Task: find the biaxial strain in the (001) plane at which the density of Ti4Nb3Al9 (P4/mmm) reaches 4.79 g/cm³, within 0.01 g/cm³. Calculations use PBEsol in VASP 6.6.1. Runs can only be made at the following settings: -3, -2, -1 and 0 %.

A first run at 0 % gives a value of 4.64 g/cm³. Status: the value is too low. It is known that stretching a crystal usually lowers its density. Setting -1 % lies on the side this indicates, and its result is 4.69 g/cm³. The last two runs, joined by a straight line, point to roughly -3.0 %. Run at -3 %: 4.79 g/cm³. This is within tolerance of the target, and the search ends.